### The mean nearest-neighbour distance of SiGe6Sn5 (P31m) and the biaxial strain in the (0001) plane needed to reach a given value

Using PW91 in VASP 6.6.1, we search for the biaxial strain in the (0001) plane at which the mean nearest-neighbour distance of SiGe6Sn5 (P31m) equals 2.586 Å to within 0.003 Å. In answering this, we are restricted to the settings at which a run can be made, namely -1, 0, +1 and +2 %.

Starting at 0 %, we obtain 2.581 Å.

So far the result is too low. Physics tells us that stretching a crystal usually moves its atoms apart, and following that hint we move to +2 %, where the value comes out at 2.607 Å.

The results at 0 % and +2 % bracket the target. We therefore run at +1 %, between the two, and obtain 2.594 Å.

The neighbouring settings 0 % and +1 % give results on either side of the target of 2.586 Å, yet neither falls within the tolerance. The closer of the two is 0 %, with 2.581 Å, and a straight line between the two results would reach the target at about +0.4 %.